The question addressed is at which biaxial strain in the (001) plane the mean nearest-neighbour distance of FeCo (Pmm2) reaches 2.392 Å, within 0.003 Å. This is answered by PBEsol calculations in VASP. The choice of setting is confined to -3, -2, -1 and 0 %, as runs cannot be performed anywhere else.

A first run was made at −3 %, giving 2.345 Å.

The result so far is too low. Given that stretching a crystal usually moves its atoms apart, the appropriate next setting is −1 %, and the value obtained with it is 2.393 Å.

This agrees with the target of 2.392 Å within the tolerance. The search is therefore completed, after two runs.